Locating a target density for MgZnCdO3 (Cmc2_1) by varying the share of O replaced by S

The question is at which share of O replaced by S the density of MgZnCdO3 (Cmc2_1) reaches 3.61 g/cm³, to within 0.08 g/cm³. Calculations with SIESTA at the PBE+D3(BJ) level are used to answer it. Calculations are, however, available only at 0, 16.7, 66.7, 83.3 and 100 %, so the answer must be drawn from these settings alone.

We begin at 0 %, which gives 5.18 g/cm³. At the extreme setting tried first, the value came out too high. This leaves only the settings on one side of it, and of these 66.7 % is the next to be tried, yielding 4.24 g/cm³. The direction was correct and the distance insufficient. A run at 83.3 %, further along, gives 3.89 g/cm³. A straight line through the last two runs reaches the target at about 97 %. The nearest available setting is 100 %, which gives 3.65 g/cm³. As this is within the tolerance of the target, the search is complete, having required four runs in all.